### Tuning the band gap of SnSe (single layer) by biaxial strain in its plane

Here we look for the biaxial strain in its plane at which the band gap of SnSe (single layer) equals 0.744 eV, within 0.040 eV, based on LDA calculations in CP2K 2026.2. Runs are available only at the following settings: 0, +1.5, +3 and +6 %.

The first calculation is done at 0 % and comes out at 0.634 eV. Since the first value, taken at one end of the available settings, was too low, the remaining candidates all lie on a single side. Next comes +3 %, and it gives 0.942 eV. The last two runs, joined by a straight line, give an estimate of about +1.1 %. The next run therefore goes to +1.5 %, the nearest available setting, giving 0.813 eV. Between 0 % and +1.5 % there is no available setting, and neither of them comes within the tolerance of the target. The target, 0.744 eV, still lies between their two results. The closer of the pair is +1.5 %, at 0.813 eV, and a straight-line estimate places the target at about +0.9 %.